Objective: find the biaxial strain in the (100) plane at which the band gap of SiGeO4 (Cmmm) reaches 5.356 eV, within 0.060 eV. Method: HSE06@PBE calculations in GPAW. The geometries used here come from an earlier relaxation with PBEsol. Runs are available only at the following settings: -2, -1, 0, +1 and +2 %.

The first run, at +1 %, gives 4.743 eV. The result is below the target. A second run at 0 % is needed to see which way to go, and it gives 5.044 eV. By a linear estimate, the target lies at about -1.0 %. Running at the nearest available setting, -1 %, gives 5.342 eV. The result meets the target of 5.356 eV within tolerance. The search ends after three runs.